Goal: find the pressure at which HgO (C2/c) has a volume per atom of 14.75 Å³, give or take 0.08 Å³. Method: r2SCAN+D3(BJ) in the unnamed code. Calculations were possible at 0, 1.5, 3, 4.5 and 6 GPa, and at no other settings.

Run 1 at 0 GPa comes out at 16.29 Å³. The value so far is too high. Since pressure lowers the volume per atom, the next run goes to 1.5 GPa, which gives 15.78 Å³. Drawing a straight line through the last two results puts the target near 4.5 GPa. I ran the nearest setting, 4.5 GPa, and got 15.04 Å³. A linear estimate gives about 5.7 GPa. The closest available setting is 6 GPa, with 14.75 Å³. This one is inside the tolerance, and the search ends with four runs.